# Adjustment of biaxial strain in its plane to reach the required band gap of GeBiSbS4 (single layer)

Objective: find the biaxial strain in its plane at which the band gap of GeBiSbS4 (single layer) reaches 1.098 eV, within 0.009 eV. Method: HSE06@PBE calculations in GPAW 26.7.0. Before these calculations, all structures had been relaxed with PBEsol. The accessible settings are limited to 0, +0.5, +1 and +2 %.

Run 1 at +2 %: 1.001 eV.
First run at an extreme setting: value too low. Remaining settings are all on one side. Next run: +1 %, result 1.096 eV.
The target of 1.098 eV is met within tolerance, and the search stops here.